Here the question is at what biaxial strain in the (001) plane the band gap of Si2CO6 (C2) comes to 6.058 eV within 0.004 eV, and it is answered by LDA calculations run in ABINIT. The geometries used here come from an earlier relaxation with PBEsol. Only the settings 0, +0.5, +1 and +1.5 % were accessible in the calculations.

Starting at 0 %, the calculation yields 6.113 eV. At the outermost setting the value already exceeded the target, which leaves settings on one side only. Of these, +0.5 % is run next, with a result of 6.086 eV. The linear estimate based on the last two runs is about +1.02 %. Running at the nearest available setting, +1 %, yields 6.058 eV. The result meets the target of 6.058 eV within the tolerance, which ends the search.